Reaching a set density in SiO2 (rutile) by adjusting the biaxial strain in the (001) plane

This section searches for the biaxial strain in the (001) plane at which SiO2 (rutile) has a density of 4.316 g/cm³, within 0.010 g/cm³. The runs use rev-vdW-DF2 in VASP. Results are available for -2, -1, 0, +1 and +2 %, and nowhere in between.

The first run, at +2 %, gives 4.064 g/cm³. So far the result is too low, and stretching a crystal usually lowers its density. This points to +1 % as the next setting. It gives 4.126 g/cm³.

Following a straight line through the last two points, the target should be reached near −2.1 %. At −2 %, the closest available setting, the result is 4.314 g/cm³. The run at −2 % meets the target with 4.314 g/cm³. In total, three runs were needed.